## Tuning the mean nearest-neighbour distance of TiMoN2 (P-6m2) by adjusting the biaxial strain in the (0001) plane

For TiMoN2 (P-6m2), the aim is a mean nearest-neighbour distance of 2.146 Å within 0.001 Å. The biaxial strain in the (0001) plane is varied, and each setting is calculated with CHGNet 0.3.0 in the chgnet package. We were able to run the calculations at -1, 0, +1 and +2 %, and at no other settings.

The first run, at 0 %, gives 2.153 Å. With the value too high, the choice of the next setting follows from the fact that stretching a crystal usually moves its atoms apart. Accordingly, -1 % is tried next, and it yields 2.146 Å. This is within the tolerance of the target, so the search ends here.